**Screening crystals of space group P-43m for one particular bulk modulus**

Which of 9 crystals of space group P-43m has a bulk modulus of 71.8 GPa, within 9.0 GPa? The bulk modulus is calculated with PBEsol in VASP, one candidate at a time. The following table shows the volume per atom of each candidate. These values come from earlier calculations.

| candidate | volume per atom (Å³) |
|---|---|
| GaB3N4 | 7.127 |
| Ga3BP4 | 17.666 |
| B4PN3 | 7.273 |
| Ni4Si5Ge3 | 13.887 |
| Li4Mg4Bi3As | 23.933 |
| Zn3BeS4 | 17.869 |
| HfTa3C4 | 14.169 |
| Zn3BeTe4 | 26.406 |
| Ge5C3 | 14.298 |

In earlier results for crystals of space group P-43m, those with a larger volume per atom mostly had a lower bulk modulus. This rule shapes which candidate comes next. We start with GaB3N4. The calculation gives 315.9 GPa. That is too high, so the next candidate should have a larger volume per atom. The choice is Li4Mg4Bi3As, whose volume per atom is 23.933 Å³. It gives 37.2 GPa. The result falls short. We turn to a crystal with a smaller volume per atom: Zn3BeS4, at 17.869 Å³. Its result is 83.2 GPa. What the search needed was a crystal with a volume per atom between 17.869 Å³ and 23.933 Å³. Both the results so far and the rule guiding the search point to that range. Among the candidates not yet tried, none lies inside it. Zn3BeS4 came nearest, with 83.2 GPa.